The question here is which biaxial strain in the (11-20) plane brings the mean nearest-neighbour distance of LiO (P6_3/mmc) to 1.7602 Å, with a tolerance of 0.0020 Å. The runs were done with AM05 in Quantum ESPRESSO. Only the settings -3, -1.5, 0, +1.5 and +3 % are available for runs.

Our first run is at 0 %. It yields 1.7943 Å.
So far the result is too high, and stretching a crystal usually moves its atoms apart. That points to −3 % as the next setting. It gives 1.7609 Å.
That meets the target: at −3 %, the result is 1.7609 Å, after two runs in all.